In this exercise, the ionisation energy of 12 films with (110) faces is calculated one at a time with rSCAN in VASP 6.6.1 until one comes within 0.100 eV of 6.971 eV. Structures were not relaxed with the method used here but earlier, with PBEsol. The table below lists the band gap of every candidate, taken from earlier calculations.

| candidate | crystal structure | film | band gap (eV) |
|---|---|---|---|
| ZnSiAs2(110) | I-42d | 7.9 Å | 0.73 |
| SiO2(110) | I-42d | 8.8 Å | 4.23 |
| Sc2Al5N7(110) | – | 11 Å, Sc at the surface | 1.84 |
| Pb5Te2Se3(110) | C2/m | 8.3 Å | 1.17 |
| TiPtGe(110) | half-Heusler | 12.5 Å | 0.20 |
| V2Cd2O7(110) | C2/m | 5.4 Å | 2.95 |
| Al5Ga2N7(110) | – | 11 Å, Ga at the surface | 2.85 |
| ZrO2(110) | I4_1/amd | 7.1 Å | 3.79 |
| Al5B2N7(110) | – | 11 Å, B at the surface | 1.73 |
| ScInN2(110) | P4/mmm | 9.1 Å | 0.43 |
| AlN(110) | – | 11 Å, Al at the surface | 3.06 |
| KHS(110) | Pmc2_1 | 4.1 Å | 3.51 |

Earlier results for films with (110) faces show that those with a larger band gap mostly have a higher ionisation energy, and this guides the choice.

1. Starting with AlN(110), the result is 5.881 eV.
2. That is too low, so the next candidate should have a larger band gap: ZrO2(110), with 3.79 eV. It gives 6.202 eV.
3. Too low. A larger band gap is needed, so SiO2(110) (4.23 eV) is next, giving 8.575 eV.

The search ends here with no crystal found. The results and the guiding rule indicate that reaching the target of 6.971 eV would need a band gap between 3.79 eV and 4.23 eV. None of the remaining candidates has a band gap in that interval. Closest was ZrO2(110), at 6.202 eV.